Among 11 crystals that contain molybdenum, we look for a mean nearest-neighbour distance of 2.690 Å, within 0.030 Å, and run LDA in GPAW 26.7.0 on one candidate at a time. The known mean atomic mass of all candidates appears in the table below.

| candidate | mean atomic mass (u) |
|---|---|
| MoO3 (ReO3 type) | 35.99 |
| MoN (zinc blende) | 54.98 |
| NbWMo2 (Cmmm) | 117.16 |
| AgMo (P4/nmm) | 101.91 |
| NbMoTeSe3 (P3m1) | 92.23 |
| TaW2Mo (F-43m) | 161.15 |
| MoN (NiAs type) | 54.98 |
| Li2MoGeO6 (R-3) | 27.85 |
| TiCo4Mo (F-43m) | 63.26 |
| W3Mo (Fm-3m) | 161.87 |
| Mo3Si (Pm-3n) | 78.98 |

Among crystals that contain molybdenum, a higher mean atomic mass mostly goes with a larger mean nearest-neighbour distance, according to earlier results. The search uses this to pick the next candidate.

1. The search starts with AgMo and yields 2.644 Å.
2. The result falls short of the target. We therefore pick NbWMo2, whose mean atomic mass is higher at 117.16 u, and obtain 2.693 Å.

With this result the search finds its crystal and stops after two runs.